We searched for the pressure that brought the lattice parameter a of ZrSnSe2S2 (P-4) to 5.26 Å, to within 0.03 Å, using rSCAN calculations in VASP. Only a fixed set of settings was available for the simulations: 0, 1.5, 3, 4.5 and 6 GPa.

At 1.5 GPa, the starting point, the result was 5.61 Å. The value so far was too high. Since pressure usually shortens the lattice parameters, the next run used 4.5 GPa, which gave 5.35 Å. Drawing a straight line through the two latest results suggested about 5.5 GPa. The nearest setting, 6 GPa, gave 5.28 Å. The search stopped at 6 GPa, where the value of 5.28 Å met the target. It had taken three runs.

For reference, the runs appear below in the sequence in which they were performed.

<table>
<tr><th>pressure (GPa)</th><th>a (Å)</th></tr>
<tr><td>1.5</td><td>5.61</td></tr>
<tr><td>4.5</td><td>5.35</td></tr>
<tr><td>6</td><td>5.28</td></tr>
</table>